Finding a crystal with a target band gap among crystals of space group C222_1

Suppose we need a band gap of 4.5 eV, within 0.1 eV, and have 8 crystals of space group C222_1 to choose from. Using HSE06@PBE in GPAW, we calculate the band gap of one candidate after another. The crystal structures were relaxed beforehand with another method, PBEsol. The mean atomic mass of every candidate is already known:

<table>
<tr><th>candidate</th><th>mean atomic mass (u)</th></tr>
<tr><td>Na2ZnSiO4</td><td>25</td></tr>
<tr><td>AlGaInAs3</td><td>73</td></tr>
<tr><td>ZnCdHgSe3</td><td>103</td></tr>
<tr><td>SnSiO4</td><td>35</td></tr>
<tr><td>NaLiGa2Se4</td><td>61</td></tr>
<tr><td>NaLiIn2Se4</td><td>72</td></tr>
<tr><td>NaLiAl2O4</td><td>18</td></tr>
<tr><td>NaLiAl2Se4</td><td>50</td></tr>
</table>

We can use a trend from earlier results: in crystals of space group C222_1, a higher mean atomic mass usually comes with a smaller band gap. Starting with NaLiIn2Se4, we get a band gap of 2.3 eV. That is too low, so the next crystal should have a lower mean atomic mass: SnSiO4, with 35 u. It gives 4.9 eV. From the last two results, a linear estimate gives a mean atomic mass of about 41 u. We take NaLiAl2Se4, the nearest remaining crystal at 50 u, and get 3.5 eV. After three runs, we stop. The results and the search rule point to a mean atomic mass between 35 u and 50 u for the wanted crystal. No candidate left untried has a value there. The nearest we found was 4.9 eV, for SnSiO4.